The aim is to find the strain along [001] under uniaxial stress that brings the volume per atom of TiN (rock salt) to 9.682 Å³, with a tolerance of 0.008 Å³. Runs were done with PBE in Quantum ESPRESSO 7.5. Runs can only be performed at the following settings: -0.8, 0, +0.8 and +1.6 %.

At 0 %, a value of 9.579 Å³ is obtained. The value so far is too low. Since stretching a crystal usually gives it more volume, the next run uses +0.8 %, which gives 9.630 Å³. A linear estimate from the last two runs puts the target at about +1.62 %. The closest setting available, +1.6 %, was used and gives 9.681 Å³. With this, the tolerance is satisfied and the search was stopped.

The runs are summarized in the following table, in chronological order.

```
strain (%)  volume per atom (Å³)
0                          9.579
0.8                        9.630
1.6                        9.681
```